Which of 11 crystals that contain rubidium has a minimum direct gap of 8.388 eV, within 0.200 eV? The minimum direct gap is calculated with r2SCAN+D4 in the unnamed plane-wave code, one candidate at a time. The following table gives the known mean atomic mass of each candidate.

```
candidate                  mean atomic mass (u)
RbMgF3 (cubic perovskite)                 33.35
RbK5S6 (Amm2)                             39.44
RbLiIBr (R3m)                             74.80
RbZnF3 (cubic perovskite)                 41.57
Rb4Br3Cl (Im-3m)                          77.13
RbLiBrF (R3m)                             47.83
RbLiBrCl (R3m)                            51.94
RbCl (rock salt)                          60.46
RbCdF3 (cubic perovskite)                 50.97
RbPF6 (R-3)                               28.80
RbAsF6 (R-3)                              34.30
```

For crystals that contain rubidium, earlier results link a higher mean atomic mass to a smaller minimum direct gap in most cases. The choice follows this rule.

For RbCl, the first candidate, the minimum direct gap is 5.588 eV. The value lies below the target, so RbMgF3 is chosen for its lower mean atomic mass, 33.35 u. It yields 8.525 eV. The result is within the tolerance. This crystal is the one sought, found after two runs.